Using VASP with PBE, 14 films with (11-20) faces are screened one at a time for an ionisation energy of 4.550 eV, within 0.080 eV. Below are the candidates with their band gap, obtained in earlier calculations.

```
candidate        crystal structure              film  band gap (eV)
SiGe3(11-20)                  P3m1  11.8 Å, H-capped            0.9
AlB3N4(11-20)                 P3m1             4.1 Å            1.7
AlInSbAs(11-20)               P3m1            10.9 Å            0.8
CdZnS2(11-20)                  R3m             4.0 Å            2.4
MgCdS2(11-20)                 P3m1             6.2 Å            2.6
Pb5SeS4(11-20)                R-3m             4.3 Å            1.7
SrAl2Si2(11-20)              P-3m1             8.4 Å            0.5
Y2Te2O(11-20)                P-6m2             8.0 Å            0.9
ZnCdTeSe(11-20)                R3m            15.3 Å            1.1
NaLaSeO(11-20)                 R3m            12.0 Å            1.8
GaBSb2(11-20)                  R3m             8.1 Å            0.3
Zn2SeS(11-20)                 P3m1             7.9 Å            2.3
MnCdPI(11-20)                 P3m1             3.9 Å            0.5
CuCl(11-20)               wurtzite             7.7 Å            1.4
```

As earlier results for films with (11-20) faces show, a larger band gap usually means a higher ionisation energy. Candidates are chosen with this in mind. A first calculation for ZnCdTeSe(11-20) returns 5.418 eV. The value is above target. A smaller band gap should help, so GaBSb2(11-20) (band gap 0.3 eV) was run next and gives 4.609 eV. Since this crystal fits, the search stops after two runs.